Finding the strain along [010] under uniaxial stress at which GaIn3Sb2As2 (Pmm2) reaches a given transverse strain

The task is to determine at which strain along [010] under uniaxial stress the transverse strain of GaIn3Sb2As2 (Pmm2) comes to 0.264 % within 0.030 %. Each run is a PET-OMat-S calculation in UPET. Only the settings -1, -0.5, +0.5 and +1 % are open to calculation, so the search proceeds over this list alone.

Starting at +1 %, we find -0.269 %. At this stage the value is too low. It is known that a crystal that is stretched in one direction usually shrinks across it, and so the setting -0.5 % should bring the value closer to the target. The run gives 0.136 %. Drawing a straight line through the last two results, we expect the target near -0.97 %. We therefore run at -1 %, the closest setting available, and obtain 0.272 %. That is close enough to 0.264 % to meet the tolerance, and the search is therefore finished.